Setting the band gap of B3AsPN (Cm) by varying the pressure

Which pressure gives B3AsPN (Cm) a band gap of 0.32 eV, allowing 0.01 eV? The answer comes from calculations with r2SCAN, run in VASP 6.6.1. Runs can only be done at 0, 2.5, 5 and 10 GPa. Nothing in between is available.

We start at 10 GPa and obtain 0.18 eV. Run 1 was at an end of the available range. The value was too low. The search continues on the one remaining side. Setting 2.5 GPa gives 0.28 eV. Joining the last two results by a straight line gives about −0.5 GPa for the target. At 0 GPa, the nearest setting, the result is 0.32 eV. This lies within the tolerance, and the search ends.